Calculations with MACE-MPA-0 in MACE determine the Debye temperature of 14 crystals of three elements, one at a time, until one comes to 395 K, within 20 K. Known values of the mean atomic mass for all candidates are given below.

| candidate | structure | mean atomic mass (u) |
|---|---|---|
| Ti4Al3C6 | P6_3/mmc | 26.50 |
| Si3Ge3N8 | C2 | 29.59 |
| Ga2TeS | P4/mmm | 74.78 |
| MnCoF4 | Cmm2 | 31.64 |
| PdPt3S4 | Fmmm | 102.49 |
| CdSnO3 | R32 | 55.82 |
| NiCu2Ru | R3m | 71.71 |
| Nb2Cd3Bi4 | P-43m | 151.00 |
| TiTaW2 | P4/mmm | 149.12 |
| NiAgPt2 | R-3m | 139.18 |
| TiWSi4 | F222 | 57.34 |
| Mn2CoNi2 | I4mm | 57.24 |
| Al2CuIr | P4/mmm | 77.43 |
| FeNi2Re | Pmmm | 89.86 |

Earlier data on crystals of three elements show that the Debye temperature is mostly lower where the mean atomic mass is higher. This holds for crystals of three elements and directs the search.

First, Si3Ge3N8 is calculated: 758 K. This is too high, so a crystal with a higher mean atomic mass is next: PdPt3S4, at 102.49 u. It gives 218 K. By a straight line through the two latest results, the target lies near a mean atomic mass of 78.59 u. The nearest remaining candidate is Al2CuIr, with 77.43 u, which gives 374 K. The last two results, joined by a straight line, point to a mean atomic mass of about 74.06 u. Ga2TeS, at 74.78 u, is the closest left and gives 256 K. Contrary to the rule, Ga2TeS leads away from the target. The mean atomic mass alone does not decide the outcome, and the search continues. Since the value is below the target, CdSnO3 is chosen for its lower mean atomic mass of 55.82 u. Its result is 368 K. Too low, so the search moves to a lower mean atomic mass. MnCoF4, with 31.64 u, gives 407 K. The search ends with MnCoF4: its value of 407 K meets the target after six runs.